The question is this. At which pressure does the lattice parameter c of Cs2Pb2Br3Cl3 (P4mm) reach 11.45 Å, within 0.01 Å? Calculations with PET-MAD-S 1.6 in UPET will answer it. Only the settings 0, 0.5, 1 and 2 GPa can be computed. Values between them are not available.

The search starts at 2 GPa, which gives 11.31 Å. The current value is too low. We recall that pressure usually shortens the lattice parameters. This points to 0.5 GPa as the next setting, and the calculation gives 11.52 Å.

A linear estimate from the last two results points to about 1.00 GPa. We take the closest setting, 1 GPa, and obtain 11.45 Å. That value falls within the tolerance, and the search stops here.